**Searching crystals that contain chromium for a target volume per atom**

We want a crystal with a volume per atom of 13.3 Å³, give or take 0.3 Å³, from a set of 13 crystals that contain chromium. Each candidate gets its own PBE+U calculation in VASP. The table below gives the mean atomic mass of each candidate, which is known beforehand.

| candidate | structure | mean atomic mass (u) |
|---|---|---|
| CrSO4F | C2/c | 23.9 |
| Ti8CrAg2O19 | C2/m | 31.8 |
| SrCr2F10 | C2 | 29.4 |
| Mg3Cr8FeO16 | Cm | 28.6 |
| K2MnCrF8 | P2_1/c | 28.1 |
| Li2Cr6AgO12 | P-3 | 29.8 |
| CrFe2Si2O8 | P-1 | 26.8 |
| Cr4Sb2O9 | Pbam | 39.7 |
| BaCrInF7 | C2/c | 43.7 |
| BaSrCrO4 | Pna2_1 | 48.7 |
| LiV4Cr3O12 | P1 | 27.9 |
| Li4Ti3Cr5O16 | Cm | 24.5 |
| KYCrO4 | Pbcm | 34.9 |

In earlier results for crystals that contain chromium, the volume per atom was mostly larger where the mean atomic mass was higher. This helps decide which candidate to try.

For LiV4Cr3O12, the first candidate, the calculation gives 10.5 Å³. The result is too low. We move to KYCrO4, whose mean atomic mass is higher at 34.9 u, and get 13.4 Å³. This is the crystal we were looking for, so the search stops here.